**Which pressure gives HgCdSe2 (P-4m2) the lattice parameter a we want?**

Using LDA in Quantum ESPRESSO, I look for the pressure at which the lattice parameter a of HgCdSe2 (P-4m2) equals 4.215 Å, within 0.004 Å. Runs are available at 0, 1, 2, 3 and 4 GPa and at no other setting.

My first run, at 2 GPa, gives 4.234 Å.

The value so far is too high. Since pressure usually shortens the lattice parameters, I know which side to search on, and I try 3 GPa next. It gives 4.215 Å. This is within the tolerance of the target, so I stop here after two runs.